The aim is to find the pressure at which InSb (zinc blende) has a mean nearest-neighbour distance of 2.73 Å within 0.01 Å, using PBE calculations in VASP. Runs are available only at 0, 2, 4 and 8 GPa.

A first calculation at 0 GPa yields 2.87 Å. The current value is too high, and pressure usually brings the atoms closer together. This points to 4 GPa as the next setting. It gives 2.79 Å.

From the last two runs, a straight line places the target at roughly 7.0 GPa, so the nearest available setting, 8 GPa, is run next and gives 2.73 Å. The value falls inside the tolerance, and the search ends here.

The table below lists all runs described above in the order in which they were made.

```
pressure (GPa),mean nearest-neighbour distance (Å)
0,2.87
4,2.79
8,2.73
```